We determine the shear strain between [001] and [010] at which GeSnS2 (Pmn2_1) attains a band gap of 0.731 eV to within 0.001 eV, using LDA in PySCF. The structures used here were obtained from an earlier relaxation with rev-vdW-DF2. Runs can be carried out only at 0, +1.5, +3 and +4.5 %, with no intermediate settings.

The first run, at +3 %, gives 0.722 eV. This is too low, and one run does not show which direction raises it. A second run at +4.5 % gives 0.628 eV. The last step went the wrong way, so +1.5 %, on the other side, is next. It gives 0.728 eV. The result moved toward the target without reaching it. A run further on, at 0 %, returns 0.731 eV. The result is close enough to the target of 0.731 eV, so no further runs are needed.

For reference, each run is listed below in order of execution.

\begin{tabular}{lr}
\hline
strain (\%) & band gap (eV) \\
\hline
3 & 0.722 \\
4.5 & 0.628 \\
1.5 & 0.728 \\
0 & 0.731 \\
\hline
\end{tabular}